The question is which of 11 crystals that contain calcium has a bulk modulus of 106.10 GPa, within 2.00 GPa. Candidates were calculated one after another with PBEsol using the unnamed plane-wave code.

The following table gives the formation energy of the candidates, taken from earlier calculations.

```
candidate   structure  formation energy (eV/atom)
CaMgZn4As4       P2/m                       -0.48
SrCaZr2O6       Fm-3m                       -3.25
CaCoNiGe2       I-4m2                       -0.54
CaAl2Ga2        P-3m1                       -0.18
CaMgCdO3         C2/m                       -2.18
CaCuAuSn2        P2/m                       -0.43
SrCaZn4P4        C2/m                       -0.71
CaBiAsO6         P312                       -1.61
SrCaAu4O8         I-4                       -1.17
Sr3Ca4La        Im-3m                        0.07
Ca3SnO          Pm-3m                       -1.70
```

In the search, use was made of the tendency, seen in earlier results for crystals that contain calcium, of a higher formation energy to go mostly with a lower bulk modulus.

1. For SrCaZn4P4, the first candidate, the calculation gave 72.74 GPa.
2. As the value fell short of the target, CaBiAsO6, whose formation energy is lower at -1.61 eV/atom, was calculated next and gave 101.92 GPa.
3. According to a linear estimate, a formation energy of about -1.74 eV/atom is required. The nearest candidate left is Ca3SnO, at -1.70 eV/atom, which gave 59.81 GPa.
4. The result for Ca3SnO moved away from the target, contrary to the rule of thumb, so the formation energy does not alone determine the outcome. The search was continued. As the value fell short of the target, SrCaZr2O6, whose formation energy is lower at -3.25 eV/atom, was calculated next and gave 165.63 GPa.
5. Drawing a straight line through the last two results gives a formation energy of about -2.38 eV/atom. Calculation of CaMgCdO3, the nearest remaining candidate at -2.18 eV/atom, yielded 107.14 GPa.

Since the result corresponds to the target of 106.10 GPa, this crystal was taken as the one sought.